### Screening crystals of space group Cm that contain sulfur for one particular transverse speed of sound

Which of 14 crystals of space group Cm that contain sulfur has a transverse speed of sound of 1.56 km/s, within 0.05 km/s? The transverse speed of sound is calculated with PET-MAD-S 1.6 in UPET 0.3.1, one candidate at a time.

Earlier calculations already give the volume per atom of each candidate. The table below lists them.

```
candidate       volume per atom (Å³)
Mg3Zn6Cd3Se4S8                 22.83
Ag3Te2C3SN3                    27.14
Ag3TeC3S2N3                    24.97
Sn2Pb4TeSe2S3                  28.93
SnPb5Se3S3                     27.82
Cd4TeS3                        27.58
Mg4TeS3                        25.15
Ga4Te2SeS3                     26.66
Mg2Cd4Te5S                     32.65
Hg10TeSe8S                     29.94
Zn6Cd2SeS7                     21.36
Ge5Te4S                        26.69
Cu2HgSiSeS3                    20.00
Cd6TeSe4S                      29.21
```

The choice of candidates draws on a trend seen in crystals of space group Cm that contain sulfur. There, a larger volume per atom mostly goes with a lower transverse speed of sound.

The first candidate is Mg3Zn6Cd3Se4S8. Its transverse speed of sound comes out at 2.32 km/s. That is too high, so the next candidate should have a larger volume per atom. The choice is Sn2Pb4TeSe2S3, whose volume per atom is 28.93 Å³. It gives 1.62 km/s. A linear estimate from the last two results points to a volume per atom near 29.45 Å³. The closest remaining candidate is Cd6TeSe4S, with 29.21 Å³. Its result is 1.57 km/s. It lies within the tolerance, so this is the crystal that was sought. The search took three runs.